Search among crystals of space group P-6c2 that contain fluorine for a target band gap on the k-point mesh

The task is to find which of 11 crystals of space group P-6c2 that contain fluorine has a band gap on the k-point mesh of 1.9 eV, within 0.2 eV. The band gap on the k-point mesh is calculated for one candidate at a time, with PBE+U in VASP 6.6.1. Gaps under 0.1 eV are given as zero. The volume per atom of each candidate is known from earlier calculations. The table lists these values.

<table>
<tr><th>candidate</th><th>volume per atom (Å³)</th></tr>
<tr><td>CsBe3NiF9</td><td>14.31</td></tr>
<tr><td>RbMnHg3F9</td><td>20.58</td></tr>
<tr><td>KBe3NiF9</td><td>13.26</td></tr>
<tr><td>CsMnBe3F9</td><td>15.27</td></tr>
<tr><td>NaBe3NiF9</td><td>12.36</td></tr>
<tr><td>KMnZn3F9</td><td>18.55</td></tr>
<tr><td>KMnBe3F9</td><td>14.05</td></tr>
<tr><td>NaBe3FeF9</td><td>12.63</td></tr>
<tr><td>KZn3FeF9</td><td>18.26</td></tr>
<tr><td>CsZn3CoF9</td><td>19.52</td></tr>
<tr><td>CsZn3FeF9</td><td>19.75</td></tr>
</table>

For crystals of space group P-6c2 that contain fluorine, earlier results link volume per atom and band gap on the k-point mesh. A higher value of one mostly comes with a lower value of the other. The choice of candidates follows this.

KMnBe3F9 is calculated first. It gives 5.0 eV. The result is too high. So the search turns to a larger volume per atom. The choice is KMnZn3F9, at 18.55 Å³. Its result is 2.7 eV. A linear estimate gives about 20.12 Å³ for the volume per atom. Among the remaining crystals, CsZn3FeF9 at 19.75 Å³ is nearest. It gives 1.9 eV. This value is close enough to the target. No further crystal is checked.